**A numerical search through crystals of space group F222 for a wanted density**

The question is which of 14 crystals of space group F222 has a density of 11.009 g/cm³, within 0.300 g/cm³. I calculate the density for one candidate at a time with SevenNet-l3i5 in SevenNet.

The mean atomic mass is already known for each candidate:

```
candidate   mean atomic mass (u)
K4NbVAg2S8                  48.3
HfTaSi4                     78.6
Cd2AuPtPb2                 171.9
TiVGe4                      64.9
Cd2NiAuPb2                 149.1
VAlCu4O6                    35.7
CuAuHg2Si2                 119.6
TiNbSi4                     42.2
TiTaSi2Ge2                  71.7
ZrFeN2Cl                    42.1
ZrHfSi4                     63.7
Na4VAlO6                    22.2
TiSiGe                      49.5
TiAl4Mo                     42.0
```

For crystals of space group F222, earlier results show the mean atomic mass and the density mostly rising together: a higher mean atomic mass, a higher density. I choose the candidates with this in mind.

For the first candidate, VAlCu4O6, the result is 5.950 g/cm³. Since the result falls short of the target, I choose CuAuHg2Si2, with a higher mean atomic mass of 119.6 u. It yields 10.825 g/cm³. The result is close enough to 11.009 g/cm³, so this crystal is my answer.